For TiSiO4 (Cmmm), the in-plane stress depends on the biaxial strain in the (001) plane. The aim is an in-plane stress of 4.061 GPa, within 0.400 GPa. We calculate it with PET-OMat-S in UPET. Runs are possible at -1, -0.5, +0.5 and +1 %, and at no other setting.

The search starts at -1 %, which gives -4.376 GPa. The current value is too low. We recall that more stretching needs more tensile stress. This points to +0.5 % as the next setting, and the calculation gives 2.026 GPa. The last two runs define a straight line. It meets the target at roughly +0.98 %. The closest setting available is +1 %, with a result of 3.988 GPa. The target of 4.061 GPa is thus met. The search required three runs.